A search among crystals that contain tantalum for a chosen density

We look among 14 crystals that contain tantalum for one with a density of 7.376 g/cm³, within 0.100 g/cm³. The density is calculated with r2SCAN+D3(BJ) in VASP 6.6.1, one candidate after another.

For every candidate we already know the mean atomic mass, as given in the following table.

```
candidate   structure  mean atomic mass (u)
HfTaSnTe6        P3m1                   138
TaSnS4          P-3m1                    71
TiTaSe4         P-3m1                    91
ZrTaW2SeS7         Pm                    79
YTaSe6             Pm                    93
TaW3Te5Se3         Pm                   134
TaNb3Se8         Imm2                    91
TaMoS4           C2/m                    68
TaW2MoSe8        Pmm2                   106
TaNbTe2SeS       P3m1                   107
TaReTe2S2       P-6m2                   114
TaWS4           P-3m1                    82
TaNb3Se8          R3m                    91
ZrTaW2S8         Pmm2                    75
```

For crystals that contain tantalum, earlier results indicate that the density is mostly higher where the mean atomic mass is higher. The choice of candidates follows this trend.

We begin with TaW2MoSe8, whose density comes out at 8.464 g/cm³.

To bring the value down, the next candidate is TaWS4, with a lower mean atomic mass, namely 82 u. Its result is 7.297 g/cm³.

This value lies within the tolerance of the target, so this crystal is the one we were looking for.